### Which strain along [110] under uniaxial stress gives CaO (rock salt) the required transverse strain

PBEsol calculations in VASP 6.6.1 locate the strain along [110] under uniaxial stress that gives CaO (rock salt) a transverse strain of 0.17 %, within 0.04 %. The available runs cover -1.6, -0.8, +0.8 and +1.6 % and no settings in between.

The search begins at +1.6 %, which gives −0.35 %.
The current result is too low, and a crystal that is stretched in one direction usually shrinks across it. The search therefore tries +0.8 % next and obtains −0.18 %.
The straight line through the two latest runs hits the target at about −0.85 %. We take −0.8 %, the nearest setting, and obtain 0.18 %.
This lies within the tolerance around the target of 0.17 %, so the search stops after three runs.